I want the pressure at which Li2GaAu (F-43m) has a density of 8.32 g/cm³, to within 0.06 g/cm³. To find it, I run LDA calculations in SIESTA. The settings available to me are 0, 5, 10 and 15 GPa, and nothing in between.

A first run at 5 GPa yields 8.76 g/cm³. The result is too high. I know that pressure raises the density, so the next setting is 0 GPa. It gives 8.28 g/cm³.

This satisfies the tolerance, so no further run is needed. Interpolation between the runs places exactly 8.32 g/cm³ near 0.42 GPa.